This memo sets out a search for the thickness of a film with (110) faces giving GaAs (zinc blende) an ionisation energy of 4.92 eV within 0.01 eV, using WC calculations in GPAW 26.7.0. The crystal structures were relaxed beforehand with r2SCAN. The settings that can be calculated are 6, 8, 10.1 and 12.1 Å. Values in between cannot be run.

The initial run was made at 10.1 Å and gave 4.94 eV.

The result exceeds the target, but one run cannot show the trend. A second run at 12.1 Å gives 4.92 eV. This meets the target of 4.92 eV within tolerance. The search is complete after two runs.